### Search over biaxial strain in the (100) plane for a target volume per atom in CaLiCu4 (Cmmm)

The objective was a volume per atom of 16.22 Å³ (tolerance 0.01 Å³) for CaLiCu4 (Cmmm), adjusted through the biaxial strain in the (100) plane. Runs were done in MACE 0.3.16 with MACE-MPA-0. Only the settings 0, +0.5, +1 and +1.5 % were available for runs.

A first calculation at +1.5 % returned 16.41 Å³.

It was known that stretching a crystal usually gives it more volume. As the current value was too high, the search moved to +1 %, which gave 16.31 Å³.

By linear estimate from the two latest runs, the target lay near +0.55 %. The next run used +0.5 % and gave 16.21 Å³.

The result met the target of 16.22 Å³ within the tolerance, so no further runs were made.